### Search among crystals that contain phosphorus for a crystal with the wanted volume per atom

This search goes through 13 crystals that contain phosphorus one at a time, calculating the volume per atom with MACE-MPA-0 in MACE, until one reaches 17.03 Å³ within 0.50 Å³.

Below, for each candidate, is its mean atomic mass, which is known beforehand.

\begin{tabular}{lrr}
\hline
candidate & structure & mean atomic mass (u) \\
\hline
Al2AsP & R-3m & 40.0 \\
AlGa3As2P2 & Pm & 56.0 \\
NaMg4As2P & P4/mmm & 37.6 \\
In3B2As3P2 & R3m & 65.3 \\
Sr2ZrHfP4 & P2/m & 71.1 \\
KMg4As2P & P4/mmm & 39.6 \\
FeCuP2O7 & C2 & 26.7 \\
LaY3P4 & I4/mmm & 66.2 \\
Al3PN2 & Cmc2\_1 & 23.3 \\
Ga2B3P5 & Imm2 & 32.7 \\
Na4Mg4Sb3P & Cm & 48.8 \\
Ga5SbP4 & I-4 & 59.4 \\
KSrNbPO6 & F-43m & 34.7 \\
\hline
\end{tabular}

Among crystals that contain phosphorus, a higher mean atomic mass has mostly gone with a larger volume per atom in earlier results. The search uses this as a guide.

The calculation for Na4Mg4Sb3P, the first candidate, gives 31.02 Å³.

Too high. Moving to a lower mean atomic mass, we try Al3PN2 (23.3 u), which gives 13.35 Å³.

A straight line through the last two results puts the target at a mean atomic mass of about 28.6 u. Of those left, FeCuP2O7 (26.7 u) is nearest, and it gives 11.49 Å³.

With FeCuP2O7 the value moved away from the target rather than towards it, which shows that mean atomic mass is not the whole story. The search continues. Since that is too low, Al2AsP is run next for its higher mean atomic mass (40.0 u). It gives 17.21 Å³.

That matches the target of 17.03 Å³. Search closed after four runs.